**PdPtTe2S2 (Pm): adjusting the biaxial strain in the (001) plane to reach a given strain normal to the plane**

Our question concerns PdPtTe2S2 (Pm): what biaxial strain in the (001) plane brings its strain normal to the plane to 1.509 %, give or take 0.100 %? To find out, we run rev-vdW-DF2 calculations in VASP. Only -1.6, -0.8, +0.8 and +1.6 % are available as settings for the runs, and any answer must be chosen from among them.

As a starting point we take -0.8 %, and the result is 0.703 %.

Since the value is too low and a crystal that is stretched in a plane usually gets thinner across it, there is no need to test settings on the other side. The next run, at -1.6 %, produces 1.499 %. The result is within the accepted tolerance, so we can stop.